For K2Sr8Si3S5 (Fmm2), the pressure giving a lattice parameter b of 15.6336 Å (within 0.0200 Å) is determined by r2SCAN calculations in VASP. Results can be obtained for 0, 0.5, 1 and 1.5 GPa, but not for intermediate or other settings.

Starting at 0 GPa, the result is 16.0164 Å. The result so far is too high. The search continues on the side indicated by the fact that pressure usually shortens the lattice parameters, with 1 GPa giving 15.7593 Å. The last two runs, joined by a straight line, point to about 1.49 GPa. The nearest setting, 1.5 GPa, gives 15.6406 Å. The result is within tolerance, which ends the search after three runs.